**Finding the biaxial strain in the (001) plane at which Ta5Ge3 (I4/mcm) reaches a target strain normal to the plane**

Calculations with PET-OMAD-S in UPET are used to determine the biaxial strain in the (001) plane at which the strain normal to the plane of Ta5Ge3 (I4/mcm) equals −0.984 %, within a tolerance of 0.100 %. The setup permits calculations at -1, -0.5, +0.5 and +1 %, and no other values can be chosen.

The run at −1 % serves as a starting point and gives 0.991 %. It is known that a crystal that is stretched in a plane usually gets thinner across it. With the present value too high, the search therefore continues with +0.5 %, and the result is −0.473 %. A straight line through the last two runs reaches the target at about +1.02 %. The nearest available setting is +1 %, which gives −0.940 %. The result falls within the tolerance, and the search stops after three runs.